Finding the strain along [100] under uniaxial stress that sets the volume per atom of ZrCl4 (P2/c)

We look for the strain along [100] under uniaxial stress at which ZrCl4 (P2/c) has a volume per atom of 27.138 Å³, within 0.010 Å³. The runs use PBE+D3(BJ) in GPAW. The search is limited to -3, -2, -1 and 0 %. Runs at other settings are not possible.

At 0 %, the first run gives 27.241 Å³.

The current value is too high, and stretching a crystal usually gives it more volume. We therefore try -2 % and get 27.047 Å³.

From the last two runs, a straight line hits the target at roughly -1.1 %. At -1 %, the closest setting, the result is 27.139 Å³.

The value is close enough. The search ends after three runs.